**Adjusting the biaxial strain in the (0001) plane to set the volume per atom of AlAg (WC type)**

The aim was to find the biaxial strain in the (0001) plane that brings the volume per atom of AlAg (WC type) to 16.352 Å³, within a tolerance of 0.020 Å³, on the basis of PBEsol calculations carried out in VASP. Runs can be carried out only at 0, +0.8, +1.6 and +2.4 %, with no intermediate settings.

The search starts at 0 % with a result of 16.188 Å³.

So far the value is too low. It is known that stretching a crystal usually gives it more volume, and the search therefore continues with +1.6 %, for which we obtain 16.524 Å³.

According to a linear estimate from the last two runs, the target is reached at about +0.78 %. At +0.8 %, the closest available setting, we find 16.360 Å³.

With this result inside the tolerance, the search stops, having taken three runs in total.

For completeness, every run discussed in this section is collected in the following table in chronological order.

| strain (%) | volume per atom (Å³) |
|---|---|
| 0 | 16.188 |
| 1.6 | 16.524 |
| 0.8 | 16.360 |